Calculations with PET-OMAD-S, performed in UPET, are used to locate the biaxial strain in the (0001) plane at which Ta3Nb3Pb2 (R32) has a density of 13.59 g/cm³, within 0.02 g/cm³. Within this study, a crystal can be computed at -1.2, 0, +1.2 and +2.4 % only.

At 0 %, the starting point, the calculation returns 13.73 g/cm³. It is well established that stretching a crystal usually lowers its density. As the current result was too high, the setting +2.4 % was the sensible next choice, and it returned 13.55 g/cm³.

The results at 0 % and +2.4 % bracket the target. A run at +1.2 %, which lies between them, yields 13.65 g/cm³. Between the neighbouring settings +1.2 % and +2.4 %, the results straddle 13.59 g/cm³, and neither is close enough to count as a success. Of the two, +2.4 % comes nearer, giving 13.55 g/cm³. A linear estimate places the target at roughly +1.9 %.